Finding the biaxial strain in the plane normal to [001] that gives Nb (bcc) a chosen pressure

The question is which biaxial strain in the plane normal to [001] brings the pressure of Nb (bcc) to −2.9 GPa, within 0.1 GPa. Runs with r2SCAN in the unnamed plane-wave code are used to find it. The search is restricted to +0.5, +1, +1.5, +2, +2.5 and +3 %, since runs are possible at these settings alone.

A first calculation is made at +3 %. It yields −3.7 GPa. It is known that stretching a crystal lowers the pressure in it. With the current value too low, this fixes the side on which the next setting lies. The run at +2.5 % gave −3.2 GPa. Drawing a straight line through the last two points places the target near +2.20 %. At +2 %, the nearest setting, the result is −2.7 GPa. Between the neighbouring settings +2 % and +2.5 %, the result passes the target of −2.9 GPa. Neither of the two results is close enough to count. The closest is the one for +2 %, at −2.7 GPa. The target would be reached at about +2.20 % if the result varied linearly between them.